At which biaxial strain in its plane does the minimum direct gap of SnO (single layer) come to 2.60 eV, within 0.04 eV? I answered this with PBE calculations in VASP. The available settings are 0, +1.5, +3 and +6 %. No runs are possible between or beyond these values.

The first run, at +1.5 %, gave 2.82 eV. The value is too high, and one run alone does not show the direction. A second run at +6 % gave 2.21 eV. A linear estimate from the last two runs points to about +3.1 %. I used +3 %, the closest available setting, and it gave 2.58 eV. Since this lies within the tolerance, no further runs were needed. The search took three runs in total.